Biaxial strain in the (0001) plane as a route to a target band gap in Ga3As2P (P3m1)

To find the biaxial strain in the (0001) plane that brings the band gap of Ga3As2P (P3m1) to 0.530 eV within 0.010 eV, runs with optB86b-vdW in VASP are made at several settings. Before these calculations, the structures were relaxed with another method, PBE. Runs could be performed at -1.5, -0.75, 0, +0.75 and +1.5 % and at no other settings.

A first calculation at 0 % gives 0.453 eV. A second run at −1.5 % is needed, because the value is too low and one run does not reveal which way to move. It gives 0.560 eV. Drawing a straight line through the last two results puts the target near −1.08 %, so the next run is at −0.75 %, the closest setting available. It gives 0.512 eV. Between −1.5 % and −0.75 %, which are neighbours among the available settings, the target of 0.530 eV is crossed, yet both results miss the tolerance. Of these, −0.75 % comes closest at 0.512 eV. Linear interpolation places the target near −1.03 %.